Selecting from crystals that contain tantalum by formation energy

Among 9 crystals that contain tantalum, one with a formation energy of -0.7625 eV/atom, within 0.0500 eV/atom, is sought. Candidates are calculated one at a time with HSE06 in the unnamed code.

The known mean atomic masses of the candidates are listed below.

```
candidate          mean atomic mass (u)
TaNbW2 (Heusler)                 160.38
TaNb4C2N3 (P-6m2)                 61.86
TaMoN (P4/nmm)                    96.97
TaMo3 (Fm-3m)                    117.20
Ta5Nb3N8 (Amm2)                   80.97
TaZn2N3 (Cmc2_1)                  58.96
MgTa2O6 (C2/m)                    53.58
Ta3In (P4/mmm)                   164.42
TiTaW2 (Heusler)                 149.12
```

Earlier results for crystals that contain tantalum link mean atomic mass and formation energy: where the mean atomic mass is higher, the formation energy is mostly higher. This rule guides the search. The search starts with Ta5Nb3N8, which gives -1.2300 eV/atom. Since the value is too low, TaMoN follows, with its higher mean atomic mass of 96.97 u. The result is -0.8596 eV/atom. The value falls short, so the next candidate has a higher mean atomic mass: TaMo3 (117.20 u), giving -0.1202 eV/atom. No untried candidate has a mean atomic mass between 96.97 u and 117.20 u, which is where the results so far and the search rule put the wanted crystal. The search therefore stops. Its closest result was -0.8596 eV/atom, for TaMoN.